Target: a minimum optical phonon frequency of 62 cm⁻¹ for Cu2CN2 (I4/mmm), to within 2 cm⁻¹. Variable: biaxial strain in the (100) plane. Calculations: vdW-DF-cx, SIESTA. Calculations are available only at -2.25, -1.5, -0.75 and 0 %.

The first run, at 0 %, gives 31 cm⁻¹. The value from the first run, taken at the outermost setting, was too low. This left one side of the range open, and -0.75 % was tried next, with the result 51 cm⁻¹. The straight line through the previous two results meets the target at roughly -1.16 %, so the next run is at -1.5 %, the closest setting available. It gives 61 cm⁻¹. This satisfies the tolerance for the target value 62 cm⁻¹, and the search ends after three runs.